This entry looks for the strain along [001] under uniaxial stress at which Sb2SeSI2 (P2_1/m) has a volume per atom of 29.646 Å³, within 0.020 Å³. The runs use PBE+D3(BJ) in VASP. No setting other than -2.4, -1.6, -0.8 and 0 % is open for a run.

The first run, at 0 %, gives 29.774 Å³. So far the result is too high. Since stretching a crystal usually gives it more volume, the search moves to −1.6 %. The value there is 29.535 Å³. The last two points, joined by a straight line, meet the target at about −0.86 %. The closest setting on offer is −0.8 %. There the value is 29.655 Å³. The search ends here, after three runs. The result is within the tolerance.

The following table collects the runs discussed above, from first to last.

| strain (%) | volume per atom (Å³) |
|---|---|
| 0 | 29.774 |
| −1.6 | 29.535 |
| −0.8 | 29.655 |